### Searching over strain along [001] under uniaxial stress for a target mean nearest-neighbour distance in BeBr2 (Ibam)

Our question: at what strain along [001] under uniaxial stress does the mean nearest-neighbour distance of BeBr2 (Ibam) reach 2.1849 Å, within 0.0010 Å? We answer it with PET-MAD-S 1.6+D3(BJ) calculations in UPET 0.3.1. We can only run the calculation at a fixed set of settings. These are -3, -1.5, 0, +1.5 and +3 %.

The first run is at 0 %. It gives 2.1880 Å.

We are too high at the moment. Recall that stretching a crystal usually moves its atoms apart. This points us to -1.5 %, which gives 2.1831 Å. Here we must stop. The results for -1.5 % and 0 % bracket the target of 2.1849 Å. Yet both miss the tolerance, and there is no setting between them. We report -1.5 % as the closest, with 2.1831 Å. Linear interpolation puts the target near -0.9 %.